## Selection of a crystal with a target shear modulus from crystals of space group Imm2 that contain sulfur

The question is which of 11 crystals of space group Imm2 that contain sulfur has a shear modulus of 11.08 GPa, within 0.60 GPa. Candidates were calculated one after another with PET-OMAD-S using UPET 0.3.1.

The candidates are listed below together with their volume per atom, as determined in earlier calculations.

```
candidate,volume per atom (Å³)
LiIn2BiSeS,28.13
Zn3SeS2,20.21
Mg4Cd4TeSe3S4,26.03
MgAl2In2CdS8,20.70
ZnCd4Se3S2,25.45
Cd2HgS3,24.92
Cd3SeS2,25.81
MgCd2Se2S,26.19
Zn7Se6S,21.89
Hg3SeS2,26.44
Mg3Se2S,24.89
```

In the search, use was made of the tendency, seen in earlier results for crystals of space group Imm2 that contain sulfur, of a larger volume per atom to go mostly with a lower shear modulus.

The search was begun with Cd2HgS3, for which 16.03 GPa was obtained.

This result is too high, so a candidate with a larger volume per atom was taken next: Hg3SeS2, with a volume per atom of 26.44 Å³. It gave 14.28 GPa.

As the value exceeded the target, LiIn2BiSeS, whose volume per atom is larger at 28.13 Å³, was calculated next and gave 11.39 GPa.

This crystal was therefore identified as the one sought, after three runs.